### Finding the strain along [0001] under uniaxial stress that gives Zn4CdSe4S (R3m) a chosen uniaxial stress

I tried to determine the strain along [0001] under uniaxial stress at which Zn4CdSe4S (R3m) reaches a uniaxial stress of −1.452 GPa, allowing a deviation of 0.100 GPa. All runs were done with PET-OMAD-S in UPET 0.3.1. I could only run the calculations at -1.5, -0.75, +0.75 and +1.5 %.

I started at −0.75 % and got −0.715 GPa. Because more stretching needs more tensile stress, and my value was too high, I tried −1.5 % next and obtained −1.423 GPa. That is close enough to the target of −1.452 GPa, and the search ended after two runs.